Finding the share of Pb replaced by Ge that gives MgHgPb2As4 (I-4) a wanted mean nearest-neighbour distance

For MgHgPb2As4 (I-4), we search for the share of Pb replaced by Ge that yields a mean nearest-neighbour distance of 2.526 Å, allowing a deviation of 0.005 Å. Each trial is a calculation with PET-OMat-S in UPET. The calculations, however, can only be carried out at 0, 25, 50, 75 and 100 %, and at no other settings.

The first run, at 0 %, gives 2.685 Å. The first run already used a setting at one end of the available range, and its value came out too high. Only settings on one side of it are therefore left to try, so the search moves on to 50 %, which gives 2.565 Å. Drawing a straight line through the two latest results, we expect the target near 66 %. We therefore run at 75 %, the closest setting available, and obtain 2.540 Å. The linear estimate based on the two most recent runs is about 89 %. Since 100 % is the nearest setting available, we calculate there and find 2.527 Å. That is within the tolerance around the target of 2.526 Å, which brings the search to an end.

All of the calculations mentioned above appear in the table below, listed in the order in which they were run.

```
share replaced (%)  mean nearest-neighbour distance (Å)
0                                                 2.685
50                                                2.565
75                                                2.540
100                                               2.527
```